# Adjustment of biaxial strain in the (0001) plane toward a set maximum zone-centre phonon frequency without LO shift for GaBAsP (R3m)

The maximum zone-centre phonon frequency without LO shift of GaBAsP (R3m) was to be brought to 707.3 cm⁻¹, within 0.7 cm⁻¹, by choosing the biaxial strain in the (0001) plane. Each run used PET-MAD-S 1.6 in UPET 0.3.1. Runs were possible only at -1.2, 0, +1.2 and +2.4 %.

At 0 %, the first run gave 704.6 cm⁻¹. Since the result was too low and the direction was not yet known, a run at +2.4 % was added. It returned 692.8 cm⁻¹. The direction was wrong, so the search turned to -1.2 %, which gave 707.5 cm⁻¹. The result fell inside the tolerance, so no further runs were made. The search took three runs.